**The ionisation energy of films with (010) faces and the choice of a candidate**

This search covers 17 films with (010) faces. The target is an ionisation energy of 6.68 eV, within 0.10 eV, calculated with PBEsol in the unnamed code for one candidate at a time. From earlier calculations, the candidates have the following values of mean nearest-neighbour distance.

```
candidate          crystal structure                     film  mean nearest-neighbour distance (Å)
Cd3HgGe4N8(010)                    –  14 Å, Hg at the surface                               1.9283
Y2Hf2O7(010)                    C2/m                   14.1 Å                               2.0032
SrCa4O5(010)                    C2/m                    3.4 Å                               2.1486
Al2GaInSbAs3(010)                 Cm                    4.2 Å                               2.4582
ZnCd3Ge4N8(010)                    –  14 Å, Zn at the surface                               1.9150
Lu3InN4(010)                    C2/m                    8.3 Å                               2.2192
Mg2TaN3(010)                    C2/m                    9.2 Å                               2.0466
KClO3(010)                    P2_1/m                   14.0 Å                               1.7447
CsCN(010)                       Amm2                   17.2 Å                               1.8555
Ba2LaTaO6(010)                  C2/m                    9.1 Å                               2.1400
YS2(010)                        C2/m                    6.4 Å                               2.4674
Ga2In2BiP3(010)                   Cm                    6.1 Å                               2.4519
SrCaZn4P4(010)                  C2/m                    4.0 Å                               2.4446
Ag2SiTe3(010)                 Cmc2_1                   11.4 Å                               2.5627
AgSbSe(010)                     Pnma                    4.3 Å                               2.5282
Na2MnCl4(010)                   Pbam                    5.9 Å                               2.5227
AlIn4Sb5(010)                     Cm                    9.1 Å                               2.7529
```

Earlier results for films with (010) faces show that those with a larger mean nearest-neighbour distance mostly have a lower ionisation energy. This guides the choice of candidates.

The calculation for SrCa4O5(010), the first candidate, gives an ionisation energy of 3.69 eV. As the value is below the target, KClO3(010) is tried next, having a smaller mean nearest-neighbour distance (1.7447 Å). It yields 6.68 eV. This lies within the tolerance of the target, and the crystal is the one looked for. The search ends after two runs.